This search concerns GeSnO4 (P2/c) and its strain normal to the plane. The target is 1.1 %, with a tolerance of 0.2 %. The setting to vary is the biaxial strain in the (001) plane, and the runs use WC in SIESTA 5.4.2. The only settings that can be computed are -2, -1, +1 and +2 %.

At +1 %, the first run gives -0.8 %. The current value is too low. From physics, a crystal that is stretched in a plane usually gets thinner across it. The search therefore moves to -1 %. This run gives 0.8 %. The direction was right, but the step was too short. We go further, to -2 %. This gives 1.6 %. The settings -2 % and -1 % are neighbours. The target of 1.1 % lies between their results. Neither result is within the tolerance. The closer one comes from -1 %, with 0.8 %. A straight line between the two results reaches the target at about -1.4 %.